Here we search for one setting. What strain along [010] under uniaxial stress brings the uniaxial stress of CoB (Pnma) to -3.758 GPa? We accept any result within 0.800 GPa. The runs use UPET with PET-OMat-S. Our choice is limited to -2.4, -1.2, +1.2 and +2.4 %. Any other setting is outside what we can compute.

First try: -2.4 %. This gives -8.239 GPa. Physics tells us that more stretching needs more tensile stress. The value is too low, so we step to +1.2 %. The result is 4.460 GPa. Draw a straight line through the last two runs. It reaches the target at about -1.1 %. The nearest available setting is -1.2 %. It gives -4.317 GPa. Target met. At -1.2 % the result is -4.317 GPa. The search took three runs in all.